The task is to find, among 11 crystals of space group P4/mmm that contain oxygen, one with a density of 8.0 g/cm³ ± 0.1 g/cm³. Candidates are calculated one by one with r2SCAN in the unnamed plane-wave code.

Known beforehand is the mean atomic mass of every candidate:

```
candidate,mean atomic mass (u)
MgZnO2,30
Sr2LiReO6,46
MgZn3O4,36
SrHf2PbO6,75
BaCaSn2O6,51
Sr2TaBiO6,66
RbKNb2O6,41
BaSnSO2,64
Ru2SnPbO6,62
HfTiO4,48
TaSn2BiO6,72
```

Earlier results on crystals of space group P4/mmm that contain oxygen give a trend. Where the mean atomic mass is higher, the density is mostly higher. The choice of candidate follows it. The search starts with SrHf2PbO6. The result is 8.8 g/cm³. That is too high. The next candidate has a lower mean atomic mass. It is Sr2TaBiO6, at 66 u, and it gives 7.2 g/cm³. The linear estimate from the last two results is a mean atomic mass of about 70 u. Among the remaining candidates, TaSn2BiO6 is nearest, with 72 u. The result is 8.0 g/cm³. Its value meets the target of 8.0 g/cm³. This is the crystal that was looked for.